This section describes a search for the strain along [100] under uniaxial stress that brings the volume per atom of BaGe (Cmcm) to 33.621 Å³, with a tolerance of 0.030 Å³. All runs use PBE in VASP. Runs are possible at the following settings only: -2, -1, 0, +1 and +2 %.

The search is started at −1 %, where 33.749 Å³ is found. Because stretching a crystal usually gives it more volume and the current value is too high, −2 % is chosen for the next run. It yields 33.627 Å³. The target is met at −2 %, where the value is 33.627 Å³. The search required two runs.